### Identifying, among crystals that contain thallium, a crystal of given elastic constant C44

Among 11 crystals that contain thallium, one with an elastic constant C44 of 14 GPa to within 1 GPa is sought. Candidates are calculated one after another, using LDA in CP2K 2026.2.

The candidates and their formation energy, known from earlier calculations, are as follows.

<table>
<tr><th>candidate</th><th>structure</th><th>formation energy (eV/atom)</th></tr>
<tr><td>GaTlGe2Te2</td><td>R3m</td><td>-0.0896</td></tr>
<tr><td>TlBiS2</td><td>P6_3/mmc</td><td>-0.4616</td></tr>
<tr><td>KTlBr2</td><td>P-3m1</td><td>-1.5248</td></tr>
<tr><td>InTlSe3</td><td>R3m</td><td>-0.3102</td></tr>
<tr><td>Al2TlP3</td><td>I-4m2</td><td>-0.3347</td></tr>
<tr><td>InTlS2</td><td>P6_3/mmc</td><td>-0.6470</td></tr>
<tr><td>LaTlHg2</td><td>Heusler</td><td>-0.5140</td></tr>
<tr><td>GaTlTeSe</td><td>R3m</td><td>-0.2456</td></tr>
<tr><td>InTlTe3</td><td>R3m</td><td>-0.1718</td></tr>
<tr><td>Tl2Te5</td><td>I4/m</td><td>-0.0312</td></tr>
<tr><td>TlAgSe2</td><td>I-42d</td><td>-0.1390</td></tr>
</table>

Within crystals that contain thallium, earlier results associate a higher formation energy mostly with a lower elastic constant C44, which guides the choice.

Starting with TlBiS2, the calculated elastic constant C44 is 29 GPa. As the result lies above the target, Tl2Te5 is chosen next for its higher formation energy of -0.0312 eV/atom. It yields 11 GPa. A linear estimate from the last two results puts the target near a formation energy of -0.1029 eV/atom. The nearest remaining candidate is GaTlGe2Te2 (-0.0896 eV/atom), which yields 14 GPa. This meets the target within the tolerance, and the crystal sought is thus identified.